Which of these 16 crystals that contain tantalum has a density of states near the Fermi level of 0.72 states/eV per atom, within 0.03 states/eV per atom? I calculate the density of states near the Fermi level one candidate at a time, with r2SCAN in VASP.

The mean atomic mass of each candidate is already known:

```
candidate    structure  mean atomic mass (u)
HfTaSiGe        P2_1/m                 115.0
Ta2WMoP4          P3m1                  95.7
TiTaAl4           Amm2                  56.1
TaWSi2Ge2         P4mm                  94.4
TaW               P2/m                 182.4
TaV2N3             R32                  54.1
TiTaNbMo3         Cmm2                 101.6
Ta3Sb2            R-3m                 157.3
Hf5Ta            P-62m                 178.9
ZrTaN2           P-3m1                  75.0
Ta3Ga2          P4/mbm                 136.5
TaNb3Bi2As2         Cm                 128.4
TiTaSi2Ge2        F222                  71.7
SrTa2SnO6       P4/mmm                  66.4
ZrTaSe2          P-6m2                 107.5
TiTaN             P31m                  80.9
```

For crystals that contain tantalum, I know from earlier results that the density of states near the Fermi level is mostly higher when the mean atomic mass is higher. I pick candidates accordingly.

TiTaSi2Ge2 comes first. It gives 0.27 states/eV per atom. Below target. The next choice is Ta3Ga2, with a higher mean atomic mass of 136.5 u, giving 0.30 states/eV per atom. Too low a result was obtained, and the next candidate, TaW, was picked for its higher mean atomic mass of 182.4 u. Its result is 0.73 states/eV per atom. This is the crystal I was looking for.